### Finding the strain along [11-20] under uniaxial stress that gives CoPdO2 (R-3m) a set Fermi velocity

Task: find the strain along [11-20] under uniaxial stress at which the Fermi velocity of CoPdO2 (R-3m) reaches 4.172 ×10⁵ m/s within 0.006 ×10⁵ m/s, using PBE calculations in VASP. Only the settings -1.2, 0, +1.2 and +2.4 % are available for runs.

A first run at 0 % yields 4.189 ×10⁵ m/s. This is too high. To find the direction, a second run at -1.2 % gives 4.194 ×10⁵ m/s. That went the wrong way, so +2.4 % is tried instead and gives 4.109 ×10⁵ m/s. The results at 0 % and +2.4 % bracket the target, so +1.2 % is tried next: 4.160 ×10⁵ m/s. The search ends without a match. The results for 0 % and +1.2 % enclose 4.172 ×10⁵ m/s, yet both miss the tolerance, +1.2 % being closer with 4.160 ×10⁵ m/s. A straight line gives about +0.7 %.